At which biaxial strain in the (0001) plane does the volume per atom of Ru4SiGe3 (R3) come to 14.208 Å³, within 0.010 Å³? This is determined by calculations with PBE in VASP. The available settings are limited to -1.5, -1, -0.5 and 0 %, and no runs are possible in between.

At 0 %, the first calculation yields 14.305 Å³. Status: the value is too high. It is known that stretching a crystal usually gives it more volume. Setting −0.5 % lies on the side this indicates, and its result is 14.205 Å³. −0.5 % gives 14.205 Å³, which is within tolerance. The search is complete after two runs.